### Search across crystals of space group Cm that contain nitrogen for a given band gap

This workflow searches 13 crystals of space group Cm that contain nitrogen for a band gap of 1.38 eV, accepting results within 0.10 eV. Each candidate is calculated in turn with LDA in GPAW. These calculations start from structures that had already been relaxed with PBEsol. The table below gives the known mean atomic mass of every candidate.

```
candidate  mean atomic mass (u)
YSc3B2N6                     27
In4As2PN                     82
Y2AlGaN4                     41
YSc3Ga2N6                    37
Al2GaInN4                    37
Al4GaInN6                    31
Al2GaN3                      28
AlGaB2N4                     22
Y3Sc2GaN6                    43
Ga4InBN6                     41
YSc3Al2N6                    30
GaInB2N4                     33
ScGaIn2N4                    50
```

Among crystals of space group Cm that contain nitrogen, a higher mean atomic mass has mostly gone with a smaller band gap in earlier results. The search uses this to decide which candidate to try.

The calculation for YSc3Al2N6, the first candidate, yields a band gap of 1.99 eV.

The result lies above the target. We therefore move to a higher mean atomic mass and try YSc3Ga2N6 (37 u), which gives 1.99 eV.

As the value exceeds the target, a crystal with a higher mean atomic mass is chosen next. This is Y3Sc2GaN6, at 43 u, and the result is 0.62 eV.

Since the value is too low, Y2AlGaN4 is tried next because of its lower mean atomic mass of 41 u. Its result is 1.33 eV.

As this falls within the tolerance, the search ends with this crystal after four runs.